## Search for a given Young's modulus among crystals of space group Cmmm

Calculations with PET-OMat-S in UPET 0.3.1, done one candidate at a time, are used to find which of 14 crystals of space group Cmmm has a Young's modulus of 108.44 GPa within 10.00 GPa.

Each candidate's volume per atom, taken from earlier calculations, is shown in the following table.

```json
[
  {"candidate": "HfTa4NbC6", "volume per atom (Å³)": 11.45},
  {"candidate": "SnSiO4", "volume per atom (Å³)": 10.22},
  {"candidate": "Al14NiPt", "volume per atom (Å³)": 15.48},
  {"candidate": "FeNi3Si8", "volume per atom (Å³)": 13.08},
  {"candidate": "Fe4Co3Pd", "volume per atom (Å³)": 12.13},
  {"candidate": "Ir2RuWO8", "volume per atom (Å³)": 11.17},
  {"candidate": "Al2GaPd2Pt", "volume per atom (Å³)": 14.81},
  {"candidate": "MnFe3", "volume per atom (Å³)": 11.26},
  {"candidate": "Fe3Co2Pd", "volume per atom (Å³)": 12.41},
  {"candidate": "TiCo2Mo", "volume per atom (Å³)": 12.95},
  {"candidate": "Mg4Ni3Ag", "volume per atom (Å³)": 15.08},
  {"candidate": "Ta2NiO6", "volume per atom (Å³)": 11.70},
  {"candidate": "WMo", "volume per atom (Å³)": 15.98},
  {"candidate": "Al4SbAs2P", "volume per atom (Å³)": 19.27}
]
```

Within crystals of space group Cmmm, earlier results link a larger volume per atom to a lower Young's modulus in most cases, which guides the choice of candidates. Fe4Co3Pd comes first. Its Young's modulus is 133.27 GPa. With the result too high, TiCo2Mo is chosen for its larger volume per atom of 12.95 Å³. It returns 162.91 GPa. The result for TiCo2Mo moved away from the target, against the rule of thumb, so the volume per atom is not all that counts. Since the result exceeds the target, Al2GaPd2Pt follows, its volume per atom being larger at 14.81 Å³. The result is 104.36 GPa. The search ends here, since this crystal meets the target of 108.44 GPa.